Finding a crystal with a chosen volume per atom among crystals of space group I4/mmm

Goal: a volume per atom of 35.311 Å³, within 0.900 Å³, among 11 crystals of space group I4/mmm. Method: MACE-MPA-0+D3(BJ) in MACE, applied to one candidate after another. For each candidate, the mean atomic mass is already known:

```json
[
  {"candidate": "La2ZnO4", "mean atomic mass (u)": 58.17},
  {"candidate": "Cs2Pb2Br5Cl", "mean atomic mass (u)": 111.52},
  {"candidate": "Sr4Sb2O", "mean atomic mass (u)": 87.14},
  {"candidate": "BaO2", "mean atomic mass (u)": 56.44},
  {"candidate": "SnCl4", "mean atomic mass (u)": 52.10},
  {"candidate": "Sr3Zr2O7", "mean atomic mass (u)": 46.44},
  {"candidate": "Ba4Sb2O", "mean atomic mass (u)": 115.55},
  {"candidate": "Cs2MnF4", "mean atomic mass (u)": 56.68},
  {"candidate": "Sr2SiO4", "mean atomic mass (u)": 38.19},
  {"candidate": "Sr4Bi2O", "mean atomic mass (u)": 112.06},
  {"candidate": "Ba2SrCaSn4O12", "mean atomic mass (u)": 53.46}
]
```

We know something from earlier results. In crystals of space group I4/mmm, the volume per atom is mostly larger when the mean atomic mass is higher. The search uses this. First candidate: Sr4Bi2O, with a volume per atom of 30.795 Å³. Too low. The next choice is Ba4Sb2O, whose mean atomic mass is higher, at 115.55 u. Its result is 35.791 Å³. This is the crystal we wanted. No further candidates are needed.